I was looking for one among 13 crystals that contain aluminium with a minimum direct gap of 3.3 eV, to within 0.2 eV. Each candidate was calculated in turn in the unnamed code using r2SCAN+rVV10. The geometries came from an earlier relaxation with PBEsol.

The mean atomic mass of each candidate was already known and is listed below.

```
candidate,mean atomic mass (u)
La2AlGaO6 (R-3),47.05
Al2GaSb3 (P3m1),81.49
La2YAlO6 (P4/mmm),48.97
Sc7AlN8 (C2/m),28.36
Y2AlGaO6 (R3),37.05
Al3Ga2Sb5 (C2),82.92
AlGa4SbAs4 (Cm),72.73
AlInAsP (R3m),61.92
AlIn6As7 (I-4m2),88.60
TaAl2SbO8 (Cm),40.39
Sc2AlGaO6 (R3),28.26
La2ScAlO6 (P4/mmm),44.58
AlGaIn2O6 (R3),42.23
```

Among crystals that contain aluminium, earlier results showed mean atomic mass and minimum direct gap mostly moving in opposite directions: a higher mean atomic mass usually meant a smaller minimum direct gap. This guided the choice.

My first pick was AlIn6As7, with a result of 0.4 eV. Too low, so I moved to a lower mean atomic mass and tried AlInAsP, whose mean atomic mass is 61.92 u. The result was 1.3 eV. The result fell short, so the next pick was TaAl2SbO8, which has a lower mean atomic mass (40.39 u). That gave 3.8 eV. A straight line through the last two results put the target at a mean atomic mass of about 44.70 u. Of the crystals left, La2ScAlO6 came nearest (44.58 u), and it gave 3.4 eV. That was within the tolerance of the target, so this crystal was the one I was looking for.